The aim is to find the strain along [110] under uniaxial stress at which La2In8Ir (P4/mmm) has a transverse strain of -0.6 %, to within 0.1 %. I use PBEsol in VASP 6.6.1. I can run calculations only at the following settings: -2, -1, +1 and +2 %.

The first run, at -2 %, gives 0.6 %.

Result so far: too high. It is known that a crystal that is stretched in one direction usually shrinks across it, which points to +1 %. That run gives -0.3 %.

A linear estimate from the two latest runs gives about +2.0 %. The closest setting I can use is +2 %. It gives -0.6 %.

This meets the target within the tolerance, which ends the search after three runs.